Finding the pressure that gives Sr2CaF6 (Immm) a target electronic permittivity

At which pressure does the electronic permittivity of Sr2CaF6 (Immm) reach 2.342, within 0.006? We answer this with PBEsol calculations in the unnamed code. Our choice is restricted to 0, 5, 10 and 15 GPa, because these are the only settings at which a run can be done.

We begin with 0 GPa, which gives 2.302. With the first run at one end of the range giving too low a value, the search can only continue toward the other end. The next step is 5 GPa, which yields 2.345.

Since this lies within the tolerance, we stop here. To hit 2.342 exactly, interpolation between the runs suggests about 4.65 GPa.